So, for Mn2Cu3 (C2/m), we're looking for the biaxial strain in the (001) plane where the maximum atomic spin moment comes out at 3.031 μB, within 0.006 μB. Each run is an LDA calculation in SIESTA. One thing to keep in mind is that the structures were relaxed beforehand with a different method, PBEsol. Our options for the calculation are 0, +1, +2 and +3 %. Any answer has to be one of these.

At 0 %, the first calculation comes out at 2.938 μB. Look at where we started: an end of the range, and the value was already too low. Only one direction is left, so we go to +1 %, which gives 2.988 μB. A linear estimate from the last two runs points to about +1.9 %. Taking the nearest available setting, +2 %, we get 3.030 μB. Close enough to 3.031 μB, and the search ends after three runs.